### Adjustment of strain along [11-20] under uniaxial stress to meet a band gap specification for Ga8Te2Se5S (P3m1)

This memo reports a search for the strain along [11-20] under uniaxial stress at which Ga8Te2Se5S (P3m1) has a band gap of 0.327 eV, to within 0.005 eV. All runs use PBE+D3(BJ) in VASP. Runs are available only at -1.5, -1, -0.5 and 0 %.

Starting at −1 % yields 0.290 eV. Since the value is too low and the direction is not yet known, a second run was made at −1.5 %. It gives 0.253 eV. A straight line through the last two runs reaches the target at about −0.50 %. The nearest available setting is −0.5 %, which gives 0.325 eV. Since this is within tolerance, the search ends after three runs.